Among 10 crystals of four elements, we search for one with a maximum zone-centre phonon frequency without LO shift of 285 cm⁻¹ within 20 cm⁻¹, calculating each candidate separately with PET-OMAD-S in UPET.

The mean atomic mass is already known for each candidate and is listed in the table below.

| candidate | structure | mean atomic mass (u) |
|---|---|---|
| Cd5HgSeS5 | P3m1 | 83.5 |
| ZrPt3Si3Ge | Pm | 104.2 |
| NbAlAgRu | F-43m | 82.2 |
| GaInB2N4 | I-4 | 32.8 |
| NaLiPdH4 | I-4m2 | 20.1 |
| NbW2CN2 | C2 | 83.4 |
| TiGeSnC | P3m1 | 62.8 |
| ZnHgTeS | R3m | 106.4 |
| Ti2V2CN | C2/m | 37.3 |
| Ga2In4Sb5P | P3m1 | 103.2 |

For crystals of four elements, earlier results show that a higher mean atomic mass mostly goes with a lower maximum zone-centre phonon frequency without LO shift, and the choice of candidates followed this trend.

1. For the first candidate, TiGeSnC, the result is 687 cm⁻¹.
2. The value lies above the target. The next candidate, Cd5HgSeS5, has a higher mean atomic mass of 83.5 u and gives 290 cm⁻¹.

This crystal meets the target within the tolerance, which ended the search after two runs.